## The biaxial strain in the (001) plane at which ZrHfGe2O8 (I-4) attains a specified density

This brief records a search for the biaxial strain in the (001) plane that brings the density of ZrHfGe2O8 (I-4) to 7.298 g/cm³, to within 0.020 g/cm³, using PBE as implemented in VASP 6.6.1. The runs were restricted to -4.5, -3, -1.5 and 0 %, and no other settings can be evaluated.

Starting at −4.5 %, the value obtained is 7.399 g/cm³. At this stage the result is too high. It is known that stretching a crystal usually lowers its density. The search therefore moves to −1.5 %, where the value is 7.176 g/cm³. From the last two runs, a linear estimate puts the target at approximately −3.1 %. The nearest setting that can be used is −3 %, which gives 7.292 g/cm³. This meets the target within the tolerance. The search concludes after three runs.